## A search of films that contain chlorine for a given electron affinity

The task is to find a crystal with an electron affinity of 3.96 eV, within 0.10 eV, among 15 films that contain chlorine. The electron affinity of each candidate is computed separately with r2SCAN in GPAW.

The band gap of each candidate is known from earlier calculations and is listed below.

| candidate | crystal structure | film | band gap (eV) |
|---|---|---|---|
| AgCl(001) | rock salt | 21.8 Å | 1.481 |
| MgCdAsCl(11-20) | P3m1 | 6.6 Å | 0.979 |
| NaCl(001) | rock salt | 8.4 Å | 5.899 |
| Ba2PCl(11-20) | R-3m | 9.2 Å | 1.491 |
| BaClF(100) | P4/nmm | 8.7 Å | 5.877 |
| PbCl2(010) | Pnma | 4.5 Å | 3.718 |
| Rb2TeCl6(111) | Fm-3m | 12.2 Å | 2.856 |
| CuCl(110) | zinc blende | 9.4 Å | 1.448 |
| CsCl(110) | CsCl type | 5.6 Å | 5.131 |
| Cs2SnCl6(111) | Fm-3m | 17.9 Å | 3.297 |
| CsICl2(10-10) | R-3m | 3.6 Å | 3.223 |
| Rb2PdCl6(111) | Fm-3m | 22.8 Å | 1.518 |
| Na3BrCl2(110) | I4/mmm | 5.7 Å | 5.630 |
| LiAgCl2(10-10) | R-3m | 7.5 Å | 2.737 |
| Rb2ICl(110) | P4/mmm | 14.6 Å | 4.209 |

Earlier results for films that contain chlorine show that those with a larger band gap mostly have a smaller electron affinity. This guides the choice of the next candidate.

The first candidate is CsCl(110). Its electron affinity comes out as 0.58 eV. This is too low, so a crystal with a smaller band gap is tried next: CuCl(110), whose band gap is 1.448 eV. It gives 3.91 eV. Since this agrees with the target 3.96 eV, the crystal sought has been found.